Calculations with MACE 0.3.16 at the MACE-MPA-0 level were used to find the thickness of a film with (0001) faces for which the mean nearest-neighbour distance of InNi3 (P6_3/mmc) lies within 0.0008 Å of 2.5408 Å. I could run the calculations only at the following settings: 4.2, 6.2, 8.3 and 10.4 Å.

My first calculation was made at 4.2 Å and gave 2.5023 Å.

At the extreme setting used first, the result came out too low. This left settings on one side only, and the following run, at 8.3 Å, gave 2.5412 Å. Since this value lies within the tolerance, no further runs were needed, and the search took two runs in total.